Target maximum zone-centre phonon frequency without LO shift for ZrNbN2 (P4/mmm) through adjustment of the biaxial strain in the (110) plane

This section describes a search: at which biaxial strain in the (110) plane does the maximum zone-centre phonon frequency without LO shift of ZrNbN2 (P4/mmm) come to 538 cm⁻¹, within 5 cm⁻¹? The calculations were done with SevenNet-l3i5, using SevenNet 0.13.0. The choice is limited to -3.6, -2.4, -1.2 and 0 %. Runs at other settings are not possible.

At 0 %, the first calculation gives 479 cm⁻¹.

Because the first run already sat at the end of the range and came out too low, every remaining setting lies on one side of it. We therefore continued with −1.2 % and obtained 505 cm⁻¹.

A linear estimate from the last two runs puts the target near −2.7 %. We run at −2.4 %, the closest setting available, and get 541 cm⁻¹.

This meets the target of 538 cm⁻¹ within the tolerance, so no further runs are needed.